**Locating the biaxial strain in the (100) plane at which PdIrSiGe (Pm) attains a target strain normal to the plane**

Objective: the biaxial strain in the (100) plane at which PdIrSiGe (Pm) has a strain normal to the plane of 2.09 %, to within 0.20 %. Method: LDA as implemented in the unnamed code. Calculations are available only at the following settings: -2.4, -1.2, +1.2 and +2.4 %.

The first run, at −1.2 %, gives 1.00 %. The current value is too low. Since a crystal that is stretched in a plane usually gets thinner across it, the next run uses −2.4 % and gives 2.23 %. As this is within tolerance of the target value, no further runs are needed. Interpolation between runs gives exactly 2.09 % at about −2.26 %.